Search over pressure for a target mean nearest-neighbour distance in K2ReCl2F4 (P4/mmm)

The aim is to find the pressure for which K2ReCl2F4 (P4/mmm) has a mean nearest-neighbour distance of 2.4287 Å, with a tolerance of 0.0030 Å. Each run is a calculation with PBE in GPAW 26.7.0. Keep in mind that runs exist for 0, 1.5, 3, 4.5 and 6 GPa only.

A first calculation at 0 GPa yields 2.4790 Å. The value so far is too high. Since pressure usually brings the atoms closer together, the next run moves to 1.5 GPa, which gives 2.4530 Å.

From a linear estimate based on the last two runs, the target should lie at about 2.9 GPa. Running at 3 GPa, the closest available setting, gives 2.4396 Å. Drawing a straight line through the last two results, we expect the target at about 4.2 GPa. The run at 4.5 GPa, the nearest setting we can use, gives 2.4274 Å. This meets the target within the tolerance. In total the search took four runs.